Identifying a crystal of specified band gap among crystals of space group R-3

This search examines 11 crystals of space group R-3 for a band gap of 4.8 eV, with a tolerance of 0.2 eV. Each candidate is calculated individually with r2SCAN, using the unnamed plane-wave code.

The following table gives the known mean atomic mass for every candidate.

```
candidate  mean atomic mass (u)
ZrZnO3                    40.92
CdPbO3                    73.52
Mo6SbS8                   63.60
CoPtBr6                   91.68
MgSiSe3                   57.86
Ga2S3                     47.13
Na2TaAsO6                 39.78
La2MnNiO6                 48.74
MgGeSe3                   66.77
MgSnSe3                   75.99
CaZnC2O6                  22.55
```

In earlier results for crystals of space group R-3, the crystals with a higher mean atomic mass mostly have a smaller band gap. The search makes use of this. The search begins with La2MnNiO6, which gives 1.7 eV. This is too low, so a crystal with a lower mean atomic mass is taken next. The choice is CaZnC2O6, with a mean atomic mass of 22.55 u, and it gives 4.8 eV. Accordingly, this is the crystal sought, and the search is concluded.